### A search among crystals of three elements for a chosen minimum direct gap

Goal: a minimum direct gap of 7.8 eV, to within 0.2 eV. The candidates are 11 crystals of three elements. mBJ calculations in VASP are run for one at a time. The structures were relaxed beforehand with PBEsol, a different method. For every candidate, the mean atomic mass is known in advance:

```
candidate          mean atomic mass (u)
SiBi12O20 (I23)                      87
Ta3VSe10 (P-4)                       99
ZnPbTe2 (I4/mcm)                    132
Na2ZnSe2 (Ibam)                      54
ScAl3O6 (Pm)                         22
GaInN2 (P3m1)                        53
MgGeAs2 (Pna2_1)                     62
V2Zn2O7 (C2/m)                       31
ZrSiO4 (R-3m)                        31
Na2Si2O5 (I4_1/a)                    20
Zr3HfO8 (R-3m)                       48
```

We can use a trend here. Earlier results for crystals of three elements show that the minimum direct gap is mostly smaller where the mean atomic mass is higher. This points to the next candidate.

We start with Ta3VSe10. The result is 0.4 eV. The value is below the target. Next is Na2Si2O5, with a lower mean atomic mass of 20 u. It gives 7.8 eV. It meets the tolerance. This crystal is the answer, found after two runs.